**Matching a wanted transverse speed of sound across crystals that contain tellurium**

The question here is which of 11 crystals that contain tellurium has a transverse speed of sound of 2.408 km/s, within 0.040 km/s. The transverse speed of sound is calculated for one candidate at a time with SevenNet-0 in SevenNet.

Already known for every candidate, the mean atomic mass is given in the following table.

<table>
<tr><th>candidate</th><th>structure</th><th>mean atomic mass (u)</th></tr>
<tr><td>Mg3Te2Se</td><td>I-4m2</td><td>68</td></tr>
<tr><td>ZnTe</td><td>P6_422</td><td>96</td></tr>
<tr><td>Cd3Pb3Te3Se2S</td><td>Cm</td><td>128</td></tr>
<tr><td>AlAuTeSe</td><td>R3m</td><td>108</td></tr>
<tr><td>Mg3TeSeS</td><td>P3m1</td><td>52</td></tr>
<tr><td>Cd8Te4Se3S</td><td>P3m1</td><td>105</td></tr>
<tr><td>Ca4Te3Se</td><td>Pm-3m</td><td>78</td></tr>
<tr><td>Zn6TeSe5</td><td>P3m1</td><td>76</td></tr>
<tr><td>Cd6TeSe5</td><td>P3m1</td><td>100</td></tr>
<tr><td>MgCd3Te2Se2</td><td>P3m1</td><td>97</td></tr>
<tr><td>Hg6TeSe5</td><td>P3m1</td><td>144</td></tr>
</table>

The choice is guided by earlier results for crystals that contain tellurium, where the transverse speed of sound is mostly lower when the mean atomic mass is higher.

1. The first candidate is Cd3Pb3Te3Se2S, whose transverse speed of sound comes out as 1.411 km/s.
2. With the last result too low, Mg3Te2Se is chosen next for its lower mean atomic mass of 68 u. Its calculation gives 1.985 km/s.
3. Since the result lies below the target, a crystal with a lower mean atomic mass is taken next: Mg3TeSeS, at 52 u, which gives 2.419 km/s.

This crystal satisfies the target within the tolerance, which ends the search after three runs.